# Target mean nearest-neighbour distance for Ti2CuW3 (C2): search over pressure

Calculations with PBEsol in VASP are used to determine the pressure at which the mean nearest-neighbour distance of Ti2CuW3 (C2) equals 2.6132 Å, within 0.0020 Å. Runs can be performed at 0, 3, 6 and 12 GPa, and at no other setting.

Starting at 0 GPa, the calculation returns 2.6253 Å. It is known that pressure usually brings the atoms closer together. As the value was too high, the search moved to 3 GPa, and the result was 2.6144 Å. The result agrees with the target of 2.6132 Å within the tolerance, so no further runs were made.